Which of these 9 crystals of space group Pm that contain phosphorus reaches an effective hole mass of 0.270 mₑ, within 0.008 mₑ? Candidates are calculated singly with r2SCAN in the unnamed plane-wave code. Start from band gap, known for each candidate from earlier calculations.

```
candidate     band gap (eV)
Ga7BP8                 1.31
Al3Ga2InP6             1.77
In4As3P                0.33
Ta2NbPO10              2.14
Al2Ga3In2BP8           1.04
Ga6Sb2AsP3             0.54
GaIn2BP4               0.48
Ga6SbAs2P3             0.78
Al4As3P                2.04
```

Use the trend found earlier for crystals of space group Pm that contain phosphorus: a larger band gap mostly means a larger effective hole mass. The search begins with Ga6SbAs2P3, giving 0.176 mₑ. Since the value is too low, Al2Ga3In2BP8 follows, its band gap being larger at 1.04 eV. It yields 0.268 mₑ. This crystal meets the tolerance and ends the search.